Finding the biaxial strain in the (010) plane that gives W3MoSi8 (Cmmm) the wanted mean nearest-neighbour distance

We want the biaxial strain in the (010) plane that brings the mean nearest-neighbour distance of W3MoSi8 (Cmmm) to 2.5885 Å, allowing 0.0020 Å either way. Calculations with r2SCAN in VASP settle this. The settings we can compute are limited to 0, +1.2, +2.4 and +3.6 %.

At +1.2 %, the first run gives 2.5773 Å. The value is too low. With a single run we cannot yet tell the direction, so the next run is at +2.4 %, which gives 2.5665 Å. A straight line through the last two runs reaches the target at about 0.0 %. The nearest available setting is 0 %, which gives 2.5878 Å. That is within the tolerance, so the search stops here.